## How the minimum direct gap of Mo4Te2Se5S (P3m1) depends on biaxial strain in the (0001) plane

At what biaxial strain in the (0001) plane does the minimum direct gap of Mo4Te2Se5S (P3m1) come to 2.198 eV, to within 0.010 eV? I looked for it with PBE0@PBE, run in GPAW. Before these calculations, the structures were relaxed with PBE+D3(BJ). The runs are limited to -0.8, 0, +0.8 and +1.6 %.

At 0 %, the first result is 2.290 eV. The value is above the target. With a single run the direction is unclear, so I tried +0.8 %. That gives 2.194 eV. That is within the tolerance, so the search stops here.